The aim was to find the thickness of a film with (111) faces that brings the net spin moment per atom of Co (fcc) to 1.706 μB, within 0.005 μB. The calculations used PBEsol in VASP 6.6.1. Calculations are available only at 6, 10, 14 and 18 Å.

We started at 18 Å and obtained 1.610 μB. The search began at an extreme setting. That run gave a value below the target. All remaining candidates therefore lie on one side. The next run, at 10 Å, gives 1.628 μB.

A further step in the same direction, to 6 Å, gave 1.707 μB. This lies within the tolerance of the target value. No further runs are needed.